### Locating a desired minimum direct gap among crystals that contain gallium

Which of 12 crystals that contain gallium comes to a minimum direct gap of 4.29 eV, within 0.20 eV? Calculations with rSCAN in VASP 6.6.1, made one candidate at a time, answer this. The mean atomic mass of each candidate is already known and is listed below.

| candidate | structure | mean atomic mass (u) |
|---|---|---|
| GaAlN2 | P3m1 | 31 |
| LiGaF4 | P-43m | 25 |
| GaN | wurtzite | 42 |
| Al3GaP4 | P-43m | 34 |
| Ga3As2P | P3m1 | 65 |
| Na2AlGaO4 | C2/m | 26 |
| AlGa2P3 | Imm2 | 43 |
| Al3Ga2As3P2 | R3m | 51 |
| Ga2InAs3 | P3m1 | 80 |
| GaSb | zinc blende | 96 |
| Sc2GaN3 | P-3m1 | 34 |
| GaAlAs2 | P-4m2 | 62 |

For crystals that contain gallium, earlier results indicate that the minimum direct gap is mostly smaller where the mean atomic mass is higher. I chose the candidates accordingly. A first calculation for Al3GaP4 gave 1.94 eV. This is too low, so I turned to a crystal with a lower mean atomic mass: LiGaF4, whose mean atomic mass is 25 u. It gave 6.45 eV. From the last two results, a linear estimate pointed to a mean atomic mass of about 29 u. Among the remaining candidates, GaAlN2 was closest, with 31 u, and its result was 3.42 eV. A straight line through the last two results put the target at a mean atomic mass of about 29 u. Of the remaining candidates, Na2AlGaO4 came nearest (26 u) and gave 4.98 eV. The results and the search rule place the wanted crystal at a mean atomic mass between 26 u and 31 u. Because no untried candidate lies in that range, the search ends here after four runs. Of the crystals computed, Na2AlGaO4 came nearest, at 4.98 eV.